Among 11 crystals of space group P3m1, we want the one whose minimum direct gap lies within 0.03 eV of 1.29 eV. We calculate the minimum direct gap for one candidate at a time with r2SCAN, using VASP. From earlier calculations, the volume per atom of each candidate is already known:

| candidate | volume per atom (Å³) |
|---|---|
| ZnSiN2 | 10.48 |
| Ge5SnTeSe5 | 25.08 |
| Zn5CdO6 | 12.57 |
| AlGaSbAs | 25.83 |
| Zn2CdTeSe2 | 26.60 |
| MgZn2Se2S | 18.43 |
| Zn5HgTe3S3 | 25.09 |
| InBN2 | 10.56 |
| Mg5Hg3SeS7 | 24.32 |
| Y3Sc2BN6 | 12.04 |
| B3P2N | 9.79 |

In earlier results for crystals of space group P3m1, candidates with a larger volume per atom mostly showed a smaller minimum direct gap. That trend guides the selection here. First up is Ge5SnTeSe5, with a calculated minimum direct gap of 0.61 eV. To bring the value up toward the target, we try a smaller volume per atom. InBN2, at 10.56 Å³, gives 1.19 eV. Since the value is too low, the next choice is B3P2N, whose volume per atom of 9.79 Å³ is smaller. It yields 1.28 eV. That meets the requirement, and this crystal is the one the search was after. The search took three runs.